At which biaxial strain in the (001) plane does the volume per atom of Sn7C (P-43m) attain 28.97 Å³, within a tolerance of 0.06 Å³? This question is addressed by r2SCAN calculations in the unnamed code. The set of settings at which runs were possible comprises -4.5, -3, -1.5 and 0 % and no others.

An initial calculation at 0 % yields 29.74 Å³. The value obtained so far is too high. Since stretching a crystal usually gives it more volume, the next run used -3 %, which gave 28.99 Å³. This falls within the tolerance, and the search is accordingly concluded.